Candidates are drawn from 14 crystals of space group I4/mmm that contain copper, and for each in turn the basal-plane phonon-limited resistivity at 300 K is calculated with PBEsol in the unnamed plane-wave code. The aim is a value of 17.59 μΩ cm, within 0.90 μΩ cm.

The following table gives, for each candidate, the Drude plasma energy as found in earlier calculations.

```
candidate  Drude plasma energy (eV)
Cu3Pt                          6.42
NiCu2Ag                        5.86
Nb2CuRu                        5.76
CuRh2                          6.27
V3Cu2                          4.07
Ti2Cu                          3.62
Ta3Cu2                         4.79
Cu3Ag                          8.80
NiCu2                          6.28
CaCu2Ge2                       6.04
Cu2Ag                          8.55
Cu2Pd                          6.57
Cu2Ir                          6.54
Cu3Sn                          7.67
```

Within crystals of space group I4/mmm that contain copper, earlier work shows that a lower basal-plane phonon-limited resistivity at 300 K is mostly found together with a higher Drude plasma energy, and candidates are chosen accordingly.

The search begins with NiCu2Ag, which gives 2.86 μΩ cm.

With the result below the target, Ti2Cu follows, having a Drude plasma energy of 3.62 eV, which is lower. Its result is 25.98 μΩ cm.

Drawing a straight line through the two latest results gives a Drude plasma energy of roughly 4.43 eV. V3Cu2, with 4.07 eV, is nearest among those remaining and returns 25.30 μΩ cm.

With the result above the target, Ta3Cu2 follows, having a Drude plasma energy of 4.79 eV, which is higher. Its result is 17.05 μΩ cm.

That result is within the tolerance, and this crystal is therefore the one sought.